Aim: find among 10 films with (110) faces one whose ionisation energy is 7.775 eV, within 0.100 eV. Candidates are run one by one with r2SCAN+rVV10 in the unnamed plane-wave code. From earlier work, the mean nearest-neighbour distance of each candidate is as follows.

```
candidate        crystal structure                   film  mean nearest-neighbour distance (Å)
TiNiGe(110)           half-Heusler                 11.9 Å                               2.3802
HgZnTe2(110)                 I-42d                  6.7 Å                               2.6355
YPtSb(110)            half-Heusler                  4.6 Å                               2.6778
AlWO4(110)                    C2/m                 14.5 Å                               1.8667
HfO2(110)                 P4_2/mnm                 10.4 Å                               2.0138
YScInN3(110)                  I4mm                  4.7 Å                               2.2184
BP(110)                zinc blende                 11.3 Å                               1.9329
Cs2PtI2Br4(110)                  –  8 Å, I at the surface                               2.7959
MgO(110)                 rock salt                 11.9 Å                               2.0442
TiO2(110)                     Pbcn                  7.0 Å                               1.8248
```

Earlier results for films with (110) faces show that those with a larger mean nearest-neighbour distance mostly have a lower ionisation energy, which guides the choice here.

Starting with TiNiGe(110): 4.349 eV.

The value falls short, so we pick AlWO4(110), with a smaller mean nearest-neighbour distance of 1.8667 Å. Result: 5.619 eV.

Since that is too low, TiO2(110) is run next for its smaller mean nearest-neighbour distance (1.8248 Å). It gives 7.836 eV.

This is the crystal we were looking for, so the search stops here.